We look among 12 crystals that contain boron for one with a transverse speed of sound of 6.420 km/s, within 0.100 km/s. The transverse speed of sound is calculated for one candidate at a time, with PBEsol in VASP 6.6.1. Earlier calculations give the volume per atom of each candidate:

\begin{tabular}{lr}
\hline
candidate & volume per atom (Å³) \\
\hline
YMg2B6 (R-3m) & 10.39 \\
TiB (rock salt) & 11.32 \\
HfB2 (P6/mmm) & 9.73 \\
InB2SbP2 (P3m1) & 17.94 \\
HfTi3B8 (P6/mmm) & 8.76 \\
AlB3N4 (Cm) & 7.01 \\
B4AsP3 (Amm2) & 12.05 \\
Zr2VB6 (R-3m) & 9.37 \\
GaInB2N4 (P2/m) & 11.19 \\
Al2BAs3 (P3m1) & 19.82 \\
B4BiP3 (Amm2) & 13.48 \\
Ga3BAs4 (P-43m) & 20.15 \\
\hline
\end{tabular}

In earlier results for crystals that contain boron, a lower transverse speed of sound mostly comes with a larger volume per atom. Candidates are chosen with this in mind. The search begins with InB2SbP2, which gives 3.062 km/s. Since this is too low, a crystal with a smaller volume per atom is taken next: HfTi3B8, with a volume per atom of 8.76 Å³, which gives 6.374 km/s. The tolerance is met. The search is complete after two runs.